**Finding the volume per atom that gives As (fcc) a chosen pressure**

For As (fcc), we want to find the volume per atom at which the pressure comes to 13.7 GPa, within 1.0 GPa. We answer this with calculations using r2SCAN in the unnamed code. Before we look for an answer, keep in mind that calculations can only be run at a fixed set of settings, namely 16.813, 17.577, 18.343, 19.106, 20.635 and 21.399 Å³.

To start, we run the calculation at 21.399 Å³. It gives -7.3 GPa. The value so far is too low. We know that a smaller volume means a higher pressure, so the next setting should lie on the side this points to. We try 19.106 Å³, which gives -0.1 GPa. The last step went the right way but not far enough, so the next run is at 18.343 Å³, further on. It gives 3.6 GPa. A linear estimate from the last two runs puts the target at about 16.26 Å³. The nearest setting we can use is 16.813 Å³, which gives 13.8 GPa. Because this is within the tolerance, the search is finished after four runs.